At which biaxial strain in the (0001) plane does the in-plane stress of Si2GeC (P3m1) come to 1.04 GPa, to within 0.10 GPa? This question is addressed through PET-OMat-S calculations carried out in UPET. The available settings are limited to -1, -0.5, +0.5 and +1 %, and calculations at intermediate values are not possible.

The initial run was made at +1 % and produced 1.46 GPa.

The value obtained so far is too high. Since more stretching needs more tensile stress, the next run was made at +0.5 %, which gives 0.73 GPa. Although the target of 1.04 GPa lies between the results of the neighbouring settings +0.5 % and +1 %, neither result is within the tolerance, and the search concludes here. The closest is +0.5 %, with 0.73 GPa. A linear estimate between the two results puts the target near +0.71 %.